## A search of crystals that contain silicon for a prescribed band gap

The question is which of 9 crystals that contain silicon has a band gap of 0.812 eV, within 0.100 eV. The band gap is calculated for one candidate at a time with PBE+D3(BJ) in SIESTA. The mean nearest-neighbour distance of each candidate is known from earlier calculations and is listed in the following table.

| candidate | structure | mean nearest-neighbour distance (Å) |
|---|---|---|
| SiC | wurtzite | 1.8892 |
| Mg6SiGe2 | Immm | 2.7352 |
| Mg2SiO4 | spinel | 1.7937 |
| MgZnSiGeO6 | R3 | 1.8622 |
| Si3SnC4 | Pmm2 | 1.9247 |
| SiS2 | CdI2 type | 2.3157 |
| Mg2SiH2O5 | Imm2 | 1.4782 |
| SiSnC2 | P3m1 | 1.9843 |
| MgSiN2 | R3m | 1.7918 |

Among crystals that contain silicon, a larger mean nearest-neighbour distance has mostly gone with a smaller band gap in earlier results, and the choice is made accordingly. The first calculation, for MgSiN2, yields a band gap of 1.477 eV. This is too high, so a crystal with a larger mean nearest-neighbour distance is taken next: Si3SnC4, with a mean nearest-neighbour distance of 1.9247 Å. It gives 0.852 eV. The search ends with Si3SnC4, which gives 0.852 eV and thus meets the target of 0.812 eV.